To find out which share of Bi replaced by As brought the formation energy of Bi3SbTe3Se3 (single layer) to -0.09 eV/atom (within 0.01 eV/atom), I did a series of calculations in GPAW with PBEsol. The calculations could only be run at 0, 33.3, 66.7 and 100 %.

The first run, at 33.3 %, gave -0.15 eV/atom.

The result fell short of the target, and I did not yet know which way to go, so I ran 66.7 % next to find out. It gave -0.09 eV/atom. That matched the target of -0.09 eV/atom within the tolerance, so I stopped.